To find out which pressure gives LaAgSO (P3m1) a mean nearest-neighbour distance of 2.3902 Å, within 0.0007 Å, we carry out a series of PBEsol calculations in GPAW 26.7.0. Calculations are available only at the following settings: 0, 0.5, 1 and 1.5 GPa.

A first calculation at 1 GPa yields 2.3882 Å. With the result too low, we can rely on a simple physical fact: pressure usually brings the atoms closer together. The setting that this suggests next is 0.5 GPa, and it gives 2.3919 Å. The search ends without a match. The target of 2.3902 Å lies between the results for 0.5 GPa and 1 GPa, two neighbouring settings, yet neither is close enough. Of the two, 0.5 GPa comes nearest, with 2.3919 Å. Interpolating linearly between them places the target at roughly 0.73 GPa.